Here the task is to find, among 15 crystals that contain manganese, a crystal whose mean nearest-neighbour distance is 1.9676 Å, with a tolerance of 0.0200 Å. Each candidate is calculated separately with PET-OMat-S, running UPET.

I already know the mean atomic mass of all candidates. Here it is:

| candidate | mean atomic mass (u) |
|---|---|
| Mn2Ru3 (Immm) | 83 |
| NbMnGe2 (P2_1) | 73 |
| MnFe2Co3Ni2 (Pmmm) | 58 |
| LaMnSi (P4/nmm) | 74 |
| Mn2BiSb (P-6m2) | 110 |
| Mn2GaAg4Sn (R-3m) | 91 |
| Mn6GaGe (P4/mmm) | 59 |
| ScMnNi2P2 (Pmc2_1) | 47 |
| MnCoB2 (P2_1/m) | 34 |
| MnCo4Ni3 (P-4m2) | 58 |
| VMnSi2 (P2_1) | 41 |
| V2MnCoAs2 (R3m) | 61 |
| MnCo (R-3m) | 57 |
| NbMnAs2 (P-3m1) | 74 |
| Mn3Ir3Sn2 (P4mm) | 122 |

Earlier results tell me that, for crystals that contain manganese, the mean nearest-neighbour distance mostly follows the mean atomic mass. This guides which candidate I try next.

To begin, I calculate Mn6GaGe and obtain a mean nearest-neighbour distance of 2.5758 Å. That is too high, so I turn to a crystal with a lower mean atomic mass: MnCoB2, at 34 u. It gives 1.9665 Å. This is close enough to the target of 1.9676 Å, so I stop here with this crystal after two runs.